We look for the biaxial strain in the (001) plane that brings the mean nearest-neighbour distance of Cs2CdPbBr6 (Fm-3m) to 2.976 Å (tolerance 0.004 Å), calculating with PBEsol in Quantum ESPRESSO 7.5. Only the settings -2, -1, 0, +1 and +2 % are available for runs.

At 0 %, the calculation gives 3.010 Å. The current result is too high, and stretching a crystal usually moves its atoms apart. The search therefore moves to -1 % and obtains 2.989 Å.

A linear estimate from the last two points puts the target near -1.6 %. We run at -2 %, the closest setting, and get 2.969 Å. The closest result is 2.969 Å for -2 %, which is still outside the tolerance. Its neighbour setting gives a result on the other side of 2.976 Å, so the target lies between -2 % and -1 %. A straight line through both results crosses the target at about -1.6 %.

The runs discussed on this page are summarised in the table below, in the order they were made.

| strain (%) | mean nearest-neighbour distance (Å) |
|---|---|
| 0 | 3.010 |
| -1 | 2.989 |
| -2 | 2.969 |